# Searching among crystals that contain indium for a crystal with a chosen formation energy

Target for this search: a formation energy of −0.35 eV/atom, within 0.06 eV/atom, among 12 crystals that contain indium. Candidates are calculated in turn with PBEsol in the unnamed code.

From earlier calculations, volume per atom is already known for each candidate:

```
candidate,structure,volume per atom (Å³)
Al2In2BiAs3,Pm,27.538
LaNb2InO7,I-4m2,15.839
Al3In,I4/mmm,18.627
Cr4InAuS8,F-43m,18.292
YSc2In2N5,R-3m,12.320
CaIn2Te4,I-4,34.747
In4GeSb2Se,I-42m,31.965
Th3In5,Cmcm,26.772
InAlN2,Pna2_1,12.705
Y3Sc2InN6,P3m1,12.945
In6SbAs4P,P3m1,28.728
Mg4Al3In,R-3m,20.149
```

Among crystals that contain indium, a larger volume per atom has mostly gone with a higher formation energy in earlier results, and the choice here follows this.

1. The search begins with In6SbAs4P, which gives −0.15 eV/atom.
2. Since the result is above the target, Th3In5 is chosen next for its smaller volume per atom of 26.772 Å³. Its result is −0.39 eV/atom.

This crystal is the one that was looked for, and the search ends here.